At which pressure does the minimum direct gap of Ti2SiPb3O9 (P4/mmm) reach 1.068 eV, within 0.004 eV? Calculations with PBEsol in SIESTA answer this. Only the settings 0, 2.5, 5, 7.5 and 10 GPa are available for runs.

At 0 GPa, the first run yields 1.135 eV. The search started from an extreme setting. That run gave a value that was too high. All remaining settings therefore lie on one side. The next choice was 2.5 GPa, which gave 1.113 eV. A straight line through the last two runs reaches the target at about 7.6 GPa. The nearest available setting is 7.5 GPa. It gives 1.068 eV. The result lies within the tolerance. No further runs are needed.